We want to find the thickness of a film with (11-20) faces at which InCuO2 (R-3m) has a band gap of 0.365 eV, give or take 0.005 eV. To do so, we run calculations with PBEsol in VASP. Only the following settings can be computed: 5, 6.6, 8.3 and 9.9 Å.

A first calculation at 9.9 Å yields 0.287 eV.

The first run already used a setting at one end of the available range, and its result came out too low. That leaves only settings on one side to try, so the next run uses 8.3 Å. It gives 0.288 eV.

The direction was right and the step too small. At 5 Å, further along, the result is 0.387 eV.

The target lies between the results at 5 Å and 8.3 Å, so the next run is at 6.6 Å, between the two. It gives 0.365 eV.

With 0.365 eV at 6.6 Å, the 0.365 eV target is met after four runs.

Taken together, the runs described above look like this, listed in the order they were performed.

| thickness (Å) | band gap (eV) |
|---|---|
| 9.9 | 0.287 |
| 8.3 | 0.288 |
| 5 | 0.387 |
| 6.6 | 0.365 |